Among 11 crystals that contain zirconium, one with a formation energy of −1.40 eV/atom, within 0.10 eV/atom, is sought. Calculations with MACE-MPA-0 in MACE are run one candidate at a time. Earlier calculations report the mean nearest-neighbour distance for all candidates. The values are collected in the following table.

```
candidate            mean nearest-neighbour distance (Å)
ZrO2 (P2_1/c)                                       2.11
KScZr2O6 (Pmm2)                                     2.11
Ba3Zr3In2C2 (P-4m2)                                 2.67
ZrTaZnPd (P4mm)                                     2.81
BaZr2PbO6 (Pmm2)                                    2.22
ZrSn3O8 (P3m1)                                      1.95
ZrTiGe2O6 (Fm-3m)                                   2.14
ZrS (NiAs type)                                     2.64
ZrNbPb2O6 (Pmm2)                                    2.11
BaSrZr2O6 (Pm)                                      2.24
ZrHf2GeS8 (R3m)                                     2.56
```

We choose candidates using a trend in earlier results for crystals that contain zirconium. In these, the formation energy is mostly higher when the mean nearest-neighbour distance is larger. For BaSrZr2O6, the first candidate, the calculated formation energy is −3.37 eV/atom. This is too low, so the next candidate has a larger mean nearest-neighbour distance: Ba3Zr3In2C2, with 2.67 Å. It gives 0.11 eV/atom. The last two results, on a straight line, put the target near 2.48 Å in mean nearest-neighbour distance. The nearest remaining candidate, ZrHf2GeS8 (2.56 Å), gives −0.97 eV/atom. The search ends without a match. From the results so far and the search rule, the wanted crystal should have a mean nearest-neighbour distance between 2.24 Å and 2.56 Å. No untried candidate lies in that range. The closest result was that of ZrHf2GeS8, at −0.97 eV/atom.